**Screening crystals of space group P4/nmm for a target degree of spin polarisation near the Fermi level**

Among 10 crystals of space group P4/nmm, we look for a degree of spin polarisation near the Fermi level of 12.29 %. Anything within 2.00 % will do. The degree of spin polarisation near the Fermi level comes from PBEsol calculations in FLEUR, done for one candidate after another. Before these calculations, each structure was relaxed with PBE.

We already know the mean atomic mass for every candidate. Here it is:

```json
[
  {"candidate": "LaMnSbO", "mean atomic mass (u)": 82.90},
  {"candidate": "CaMnBi2", "mean atomic mass (u)": 128.24},
  {"candidate": "Fe2P", "mean atomic mass (u)": 47.55},
  {"candidate": "CrBrCl", "mean atomic mass (u)": 55.78},
  {"candidate": "SrTiBePb2", "mean atomic mass (u)": 111.78},
  {"candidate": "Fe2As", "mean atomic mass (u)": 62.20},
  {"candidate": "Fe2Sb", "mean atomic mass (u)": 77.82},
  {"candidate": "VMnP", "mean atomic mass (u)": 45.62},
  {"candidate": "LaCrSbO", "mean atomic mass (u)": 82.17},
  {"candidate": "TaMnP", "mean atomic mass (u)": 88.95}
]
```

We can use a trend seen in crystals of space group P4/nmm. Those with a higher mean atomic mass mostly have a lower degree of spin polarisation near the Fermi level.

Our first calculation is for TaMnP. It gives 1.03 %.

To bring the value up, the next candidate has a lower mean atomic mass: Fe2Sb (77.82 u). The result is 31.77 %.

Draw a straight line through the last two results. It puts the target at a mean atomic mass of about 84.87 u. Of the candidates left, LaMnSbO comes nearest, at 82.90 u. It gives 11.12 %.

This crystal meets the target, 12.29 %, and we stop after three runs.